At which biaxial strain in the (001) plane does the in-plane stress of Cs2TeCl6 (Fm-3m) reach −0.214 GPa, within 0.040 GPa? PBEsol calculations in the unnamed code answer this. Runs are possible at -2, -1, +1 and +2 %, and at no other setting.

The search begins at −2 %, which gives −0.436 GPa.

We know that more stretching needs more tensile stress. With the current value too low, this points to +1 %, which yields 0.169 GPa.

The linear estimate from the last two runs points to about −0.9 %. We run at −1 %, the closest available setting, and obtain −0.199 GPa.

The result meets the target −0.214 GPa within the tolerance, and we stop here after three runs.